## A search over films that contain yttrium for a given surface energy

Using PET-OMAD-S in UPET, the surface energy of 13 films that contain yttrium is calculated one at a time until one comes to 1.10 J/m², within 0.06 J/m². We already have the mean nearest-neighbour distance of each candidate from earlier calculations. I have listed them here:

| candidate | crystal structure | film | mean nearest-neighbour distance (Å) |
|---|---|---|---|
| YN(110) | rock salt | 3.4 Å | 2.143 |
| YTi2Ga4(101) | I4/mmm | 12.5 Å | 2.639 |
| YGa3(111) | Cu3Au type | 14.6 Å | 2.915 |
| LuYBiAs(11-20) | R3m | 6.3 Å | 2.871 |
| YAs(001) | rock salt | 11.7 Å | 2.834 |
| LaYO3(010) | P2_1/m | 7.6 Å | 2.219 |
| Li3YBi2(10-10) | P-3m1 | 8.1 Å | 2.858 |
| YAuSn(110) | half-Heusler | 11.7 Å | 2.823 |
| YPtSb(110) | half-Heusler | 13.9 Å | 2.758 |
| YAlO3(11-20) | R-3c | 7.9 Å | 1.931 |
| YSb(001) | rock salt | 9.3 Å | 3.007 |
| YSc2N3(10-10) | P-3m1 | 8.5 Å | 2.092 |
| Y2ScGaN4(11-20) | R3m | 4.9 Å | 2.106 |

For films that contain yttrium, earlier results suggest that the mean nearest-neighbour distance and the surface energy mostly move in opposite directions: a larger mean nearest-neighbour distance tends to mean a lower surface energy. I chose the candidates with this in mind.

First came YN(110). Its surface energy came out at 1.72 J/m². Since the result is above the target, I moved to a larger mean nearest-neighbour distance and took YTi2Ga4(101) (2.639 Å), which gave 1.37 J/m². The result lies above the target. The next candidate was YAuSn(110), with a larger mean nearest-neighbour distance of 2.823 Å, and it gave 1.28 J/m². That is too high, so the next candidate has a larger mean nearest-neighbour distance: YGa3(111), with 2.915 Å. It gave 0.96 J/m². From the two latest results, a straight line suggests a mean nearest-neighbour distance of roughly 2.875 Å. Among the remaining candidates, LuYBiAs(11-20) is closest with 2.871 Å. Its result was 1.08 J/m². That matches the target of 1.10 J/m² within the tolerance, so this is the crystal I was looking for. It took five runs to find it.